## How to pick, from crystals of three elements, a crystal with a chosen effective electron mass

Our question: among 11 crystals of three elements, which one has an effective electron mass of 0.306 mₑ, to within 0.010 mₑ? Each candidate is calculated separately with r2SCAN in the unnamed code.

Before we start, it helps to look at the band gap of each candidate, which is known from earlier calculations.

| candidate | structure | band gap (eV) |
|---|---|---|
| GaAlSb2 | P3m1 | 0.6 |
| InPO4 | I4_1/amd | 4.0 |
| Si4SnC5 | P3m1 | 1.1 |
| B4AsP3 | R3m | 1.2 |
| Sc2AlN3 | I4/mmm | 0.7 |
| SrCaF4 | P4/mmm | 7.6 |
| Li2GeF6 | P321 | 7.5 |
| Ga4InP5 | R3m | 1.5 |
| ScGa3C3 | P6_3/mmc | 0.6 |
| CeSnO4 | P4/mmm | 1.2 |
| KLuTe2 | R-3m | 1.7 |

Earlier results for crystals of three elements show that those with a larger band gap mostly have a larger effective electron mass. We can use this to guide our choice.

We start with Sc2AlN3. The calculation gives 0.261 mₑ. We are below the target, so we go to CeSnO4, whose band gap of 1.2 eV is larger. This gives 0.313 mₑ. This crystal matches the target closely enough, and the search is complete.